## Finding the biaxial strain in the (010) plane that gives TiPO4 (Cmcm) the density we want

To find the biaxial strain in the (010) plane at which the density of TiPO4 (Cmcm) comes to 3.730 g/cm³ (within 0.004 g/cm³), I did a series of PBEsol calculations with GPAW. Keep in mind that the calculations can only be done at -1, -0.5, 0, +0.5 and +1 %.

The run at 0 % came first, with 3.701 g/cm³.

With the current value too low, and given that stretching a crystal usually lowers its density, the sensible next step was -1 %. It produced 3.743 g/cm³.

From a linear estimate through the last two runs, the target should be at about -0.69 %. At -0.5 %, the nearest available setting, the result was 3.722 g/cm³.

Neither of the adjacent settings -1 % and -0.5 % gets within the tolerance, although 3.730 g/cm³ lies between what they give. The best of them is -0.5 %, with 3.722 g/cm³. By linear interpolation the target would be reached at about -0.69 %, which is not one of the available settings.